# Finding the right minimum optical phonon frequency among crystals of space group C2/m

To find which of 13 crystals of space group C2/m reached a minimum optical phonon frequency of 124.7 cm⁻¹, within 5.0 cm⁻¹, candidates were calculated singly with PBEsol in VASP. Earlier calculations had already given the volume per atom of each candidate, as listed below.

| candidate | volume per atom (Å³) |
|---|---|
| Mg3ZnO4 | 9.4 |
| Sc4GaN5 | 10.9 |
| Sc4InN5 | 11.5 |
| ScIn2Cu3O6 | 13.4 |
| LiBiO3 | 13.6 |
| PbGeO3 | 13.8 |
| Pb4TeSe2S | 28.9 |
| Ti2W5 | 15.6 |
| BaCa3O4 | 15.5 |
| VInO4 | 13.9 |
| ZrTaN2 | 11.1 |
| Sc4AlN5 | 10.7 |
| AgAuPt2 | 15.8 |

The choice of candidates drew on a pattern seen earlier in crystals of space group C2/m: where the volume per atom was larger, the minimum optical phonon frequency was mostly lower. LiBiO3 was calculated first. Its minimum optical phonon frequency came to 79.0 cm⁻¹. Since the value was below the target, Mg3ZnO4 was tried next, with a smaller volume per atom of 9.4 Å³. The result was 152.5 cm⁻¹. Since the value was above the target, Sc4InN5 was tried next, with a larger volume per atom of 11.5 Å³. The result was 127.6 cm⁻¹. With that result, the search had found its crystal after three runs.